Finding the strain along [11-20] under uniaxial stress at which AlBPN (P-6m2) reached the density we wanted

What we set out to find was the strain along [11-20] under uniaxial stress that brought the density of AlBPN (P-6m2) to 2.469 g/cm³ within 0.006 g/cm³, using PET-MAD-S 1.6+D3(BJ) calculations in UPET. Only the settings -4.5, -3, -1.5 and 0 % are admissible for the calculations.

We started at 0 % and got 2.395 g/cm³.
Since stretching a crystal usually lowers its density, and our value was too low, we went to -3 % next. It came out at 2.452 g/cm³.
The linear estimate from the last two runs put the target at about -3.9 %, so we went to -4.5 %, the nearest available setting. That gave 2.480 g/cm³.
No available setting gave a result within the tolerance of the target. The two neighbours -4.5 % and -3 % straddled 2.469 g/cm³, and -4.5 % was the closer of them, with 2.480 g/cm³. A straight line through both results crossed the target near -3.9 %.